The aim is to set the strain along [110] under uniaxial stress so that PbTe (rock salt) reaches a band gap of 0.917 eV, to within 0.009 eV. Calculations with r2SCAN in the unnamed plane-wave code are used for this. Runs are only possible at 0, +0.75, +1.5 and +2.25 %.

A first calculation at 0 % gives 1.089 eV. The first setting was the outermost one available. Its value was too high. So the remaining choices all lie on one side. We try +0.75 % next and obtain 1.035 eV. Fit a straight line to the last two points. It meets the target at about +2.39 %. So the next run is at +2.25 %, the nearest setting, and gives 0.914 eV. This is within the tolerance, so the search ends.

The following table gathers the runs just described. The order is that in which they were made.

```
strain (%)  band gap (eV)
0                   1.089
0.75                1.035
2.25                0.914
```